Which of the 13 scandium-doped crystals has a change in volume per atom of 1.992 %, to within 0.100 %? Calculations with PBEsol in Quantum ESPRESSO answer this, taking one candidate at a time.

For each candidate, the distance to the site's neighbours is available from earlier calculations. The values are these:

```
candidate  crystal structure                      defect  mean distance to neighbours (Å)
Ba2TiSnO6              Fm-3m  Sc-doped, cell of 40 atoms                             2.07
Zr2CN                 P4/mmm  Sc-doped, cell of 32 atoms                             2.30
TiSiC2                P6_3mc  Sc-doped, cell of 32 atoms                             2.14
YGaN2                  P-4m2  Sc-doped, cell of 32 atoms                             2.08
TiC                rock salt  Sc-doped, cell of 32 atoms                             2.21
GaAlN2                  P3m1  Sc-doped, cell of 32 atoms                             2.04
Ti3Pd5                P4/mmm  Sc-doped, cell of 32 atoms                             2.92
CaPtSi3                 I4mm  Sc-doped, cell of 25 atoms                             3.21
ZrHf3O8                 Pmm2  Sc-doped, cell of 24 atoms                             2.09
GaN                 wurtzite  Sc-doped, cell of 36 atoms                             2.05
Ti3CoCuRu               P4mm  Sc-doped, cell of 24 atoms                             2.81
TiO2                    Pnma  Sc-doped, cell of 24 atoms                             2.03
TiSnPb2O6               P4mm  Sc-doped, cell of 40 atoms                             2.11
```

Among scandium-doped crystals, a larger distance to the site's neighbours has in earlier results mostly gone with a smaller change in volume per atom. The choice of candidates follows this rule.

1. Sc-doped ZrHf3O8 is calculated first. Its change in volume per atom is −0.056 %.
2. The value is below the target, which calls for a smaller distance to the site's neighbours. Sc-doped TiO2, at 2.03 Å, gives 3.563 %.
3. Since the value lies above the target, Sc-doped YGaN2 is chosen for its larger distance to the site's neighbours of 2.08 Å. It yields −1.520 %.
4. The result falls short of the target. The next candidate has a smaller distance to the site's neighbours: Sc-doped GaAlN2 (2.04 Å), giving 2.019 %.

With this result the crystal matches the target of 1.992 % within the tolerance, and the search stops.